The question addressed here is what thickness of a film with (110) faces gives Mg2ZnCdO4 (P4mm) an ionisation energy of 5.93 eV, within 0.02 eV. It is answered by a sequence of HSE06@PBE calculations in GPAW. All structures used here were previously relaxed with PBE. Calculations are available only at the following settings: 4.4, 6.6, 8.9 and 11.1 Å.

At 4.4 Å, the initial calculation yields 6.32 eV. At the extreme setting used first, the value was too high. This leaves only the settings on one side to be tried. The run at 8.9 Å gives 6.10 eV.

The direction of the last step was correct, but its size was too small. Continuing in the same direction, the run at 11.1 Å gives 5.94 eV. This is close enough to the target of 5.93 eV to satisfy the tolerance. The search therefore ends, having required three runs.